Using PBEsol in VASP, we searched for the strain along [111] under uniaxial stress at which SrS (rock salt) has a lattice thermal conductivity at 300 K of 12.0 W/(m K), within 0.1 W/(m K). Only 0, +1.2, +2.4 and +3.6 % are available as settings for the runs.

The first run, at 0 %, gives 12.5 W/(m K). The first run, at one end of the range of settings, gave a value above the target. All remaining settings lay on one side of it. We therefore ran +1.2 % next, which gave 11.9 W/(m K). This meets the target within the tolerance. The search required two runs. An interpolation between the runs places exactly 12.0 W/(m K) at about +1.00 %.